Using VASP 6.6.1 with mBJ, we calculate the band gap of 9 crystals of four elements, one at a time, until one reaches 8.594 eV within 0.200 eV. All structures had been relaxed with PBEsol before these calculations.

For all candidates, the mean atomic mass is known in advance:

```
candidate  structure  mean atomic mass (u)
KLaZr2O6       Fm-3m                 45.64
ScGa2InO6      P-3m1                 39.52
ZnSi2SnO7         C2                 32.02
HfTiGe2O8      I-42m                 41.63
CsNaSeO4       P-3m1                 42.70
Hf2SiSnO8        P-1                 52.65
K2MgZnF6       Fm-3m                 28.19
VInCd2O6        C2/m                 48.66
Na2TaNbO6       P4/m                 41.58
```

Earlier results for crystals of four elements show that those with a higher mean atomic mass mostly have a smaller band gap, which guides our choice among them.

The first candidate is KLaZr2O6, with a band gap of 2.401 eV. The value is too low, and K2MgZnF6, having a lower mean atomic mass of 28.19 u, is therefore examined. It gives 8.496 eV. This crystal fits the search, and no further candidates need to be checked.